## Finding among crystals that contain indium a crystal with a target volume per atom

Out of 10 crystals that contain indium, the aim was to find one with a volume per atom of 10.88 Å³, allowing 0.50 Å³. Candidates were calculated one after another with LDA in CP2K 2026.2.

We already had the mean atomic mass for all candidates, as shown in the table.

```
candidate          mean atomic mass (u)
Al3InN4 (P-43m)                   31.47
ScGaInN3 (P2_1)                   45.25
ScInGe2O7 (C2)                    37.91
GaInBP3 (Imm2)                    48.05
ScInSi2O7 (C2)                    29.81
AlIn4AsP4 (Imm2)                  68.51
MgIn4CuS8 (F-43m)                 57.40
ScInO3 (P6_3/mmc)                 41.55
ScAlInN3 (Imm2)                   38.13
GaInS2 (P-6m2)                    62.17
```

The choice was guided by earlier results for crystals that contain indium: among them, a higher mean atomic mass mostly came with a larger volume per atom.

1. Starting with MgIn4CuS8, we found a volume per atom of 20.95 Å³.
2. Being too high, the result led to the choice of Al3InN4, a crystal with a lower mean atomic mass of 31.47 u, which yielded 11.31 Å³.

This crystal fell within the tolerance, so the search was complete after two runs.